Search log for CO2 (Pa-3): which pressure gives an effective electron mass of 1.210 mₑ, with a tolerance of 0.020 mₑ? Each point is an r2SCAN-L calculation in VASP 6.6.1. The geometries used here come from an earlier relaxation with HSE06+D3. Only 0, 2, 4 and 8 GPa are available as settings for the runs.

First run at 0 GPa: 0.736 mₑ. Since the opening run already used the extreme setting and fell short, the search can only move one way from here. Running 2 GPa next: 0.747 mₑ. Still short of the target, though the direction was right. Next is 4 GPa, with 0.785 mₑ. That step went the right way but not far enough, so the next run goes further, to 8 GPa. It gives 1.205 mₑ. Close enough to 1.210 mₑ. Done after four runs.

The table below collects every run so far, in order of execution.

\begin{tabular}{lr}
\hline
pressure (GPa) & electron mass (mₑ) \\
\hline
0 & 0.736 \\
2 & 0.747 \\
4 & 0.785 \\
8 & 1.205 \\
\hline
\end{tabular}